## Searching crystals of space group Cm for a set effective electron mass

The task was to find, among 9 crystals of space group Cm, one whose effective electron mass was 0.24 mₑ within 0.01 mₑ. Candidates were calculated one at a time with PBEsol+D3(BJ) in GPAW. Before these calculations, the crystal structures were relaxed with PBE. Values of minimum direct gap for all candidates were already available from earlier calculations:

| candidate | minimum direct gap (eV) |
|---|---|
| Al3SbAs2 | 0.584 |
| Ga2AsP | 0.803 |
| Ga5InP6 | 1.018 |
| Mg2Zn2TeSe3 | 1.308 |
| AlIn2As2P | 0.399 |
| AlGa2InSe6 | 0.406 |
| AlGa5N6 | 2.090 |
| AlGa2InO6 | 2.117 |
| Na5Sb5P6H2 | 0.721 |

Earlier results for crystals of space group Cm showed that those with a larger minimum direct gap mostly had a larger effective electron mass, and this guided the choice.

The first candidate was AlIn2As2P, with an effective electron mass of 0.04 mₑ. To bring the value up, we picked Mg2Zn2TeSe3, with a larger minimum direct gap of 1.308 eV, and obtained 0.14 mₑ. Too low: the next choice was AlGa5N6, whose minimum direct gap was larger at 2.090 eV. The result was 0.18 mₑ. The result was below the target, so AlGa2InO6 came next, at a larger minimum direct gap of 2.117 eV. It gave 0.24 mₑ. That matched the target of 0.24 mₑ, so the search stopped after four runs.